Finding a crystal with a given electron affinity among films that contain oxygen

Which of 11 films that contain oxygen has an electron affinity of 4.352 eV, within 0.200 eV? To find out, we calculate the electron affinity with LDA in SIESTA for one candidate after another. Before these calculations, all structures had been relaxed with PBE.

For each candidate, the band gap from earlier calculations is as follows.

```
candidate         crystal structure                    film  band gap (eV)
Li2NbBiO6(11-20)                R-3                   7.9 Å          0.770
Y2O3(0001)                     R-3c                  10.1 Å          2.943
SnO2(100)                  P4_2/nmc                  14.4 Å          0.219
In2Ge2O7(110)                  C2/m                  15.9 Å          1.217
LiNbO3(11-20)                   R3c                   7.8 Å          2.924
Li2AlGaO4(010)                 C2/m                   4.3 Å          1.872
HfSiO4(110)                I4_1/amd                   4.7 Å          3.751
YClO(100)                    P4/nmm                   7.8 Å          4.604
YAlO3(11-20)                      –  11 Å, O at the surface          3.953
Cs3ClO(010)                    Pnma                   9.0 Å          1.515
Ta2O5(010)                     Pmmn                  13.1 Å          0.934
```

We rely on a trend seen in earlier results for films that contain oxygen. Those with a larger band gap mostly have a smaller electron affinity.

The search begins with Ta2O5(010), and the result is 4.872 eV. The value is too high, which points to a larger band gap. The next choice, In2Ge2O7(110) at 1.217 eV, yields 6.325 eV. Contrary to the rule of thumb, In2Ge2O7(110) takes us further from the target. The band gap clearly does not decide everything, and we carry on. Since the result exceeds the target, the next choice is LiNbO3(11-20), whose band gap of 2.924 eV is larger. It yields 4.441 eV. This crystal meets the target of 4.352 eV, and the search stops after three runs.